Sought: a crystal, out of 14 crystals that contain nickel, whose density is within 0.200 g/cm³ of 6.595 g/cm³. Method: SevenNet-l3i5. Program: SevenNet. One candidate per run. Each candidate is listed with its mean atomic mass, which is already known.

```
candidate,structure,mean atomic mass (u)
Al6CoNiCu4,P2/m,44.5
Mn3Ni3Sn2,Amm2,72.3
Ni3IrSi3Ge,Pm,65.6
Ni3Os,I4/mmm,91.6
CdNiSb4,P2_1/c,109.7
MgNi3B,Pm-3m,42.2
SrCoNiAs2,I-4m2,71.0
NiTe2,CdI2 type,104.6
MnAl4NiRh2,Cmmm,53.4
Hf6CoNi3Si6,Cm,92.2
MnAl4NiIr2,Cmmm,75.7
NiPdGe,P4/nmm,79.2
Ni3Ge,Cu3Au type,62.2
NiSi,CsCl type,43.4
```

Trend for crystals that contain nickel from earlier results: higher mean atomic mass, mostly higher density. The search follows this trend.

The search begins with Ni3IrSi3Ge, for which the calculated density is 8.277 g/cm³. The result is too high. Al6CoNiCu4, with a lower mean atomic mass of 44.5 u, follows and gives 5.556 g/cm³. By a linear estimate, the target corresponds to a mean atomic mass of roughly 52.6 u. Of those left, MnAl4NiRh2, at 53.4 u, is the closest and yields 6.703 g/cm³. This meets the target within the tolerance, and the search among the crystals ends here.